At which biaxial strain in the (001) plane does the density of AgPt2IrMo4 (Pmm2) reach 14.85 g/cm³, within 0.02 g/cm³? This is answered with LDA calculations in SIESTA. The available settings are -0.75, 0, +0.75 and +1.5 %. Runs at other values are not possible.

We start at 0 % and obtain 15.14 g/cm³. So far the result is too high. From physics we know that stretching a crystal usually lowers its density. Following that, the next run is at +0.75 %, which gives 15.00 g/cm³.

A straight line through the last two runs reaches the target at about +1.55 %. The nearest available setting is +1.5 %, which gives 14.86 g/cm³. With this, the target 14.85 g/cm³ is met within the tolerance. The search is complete.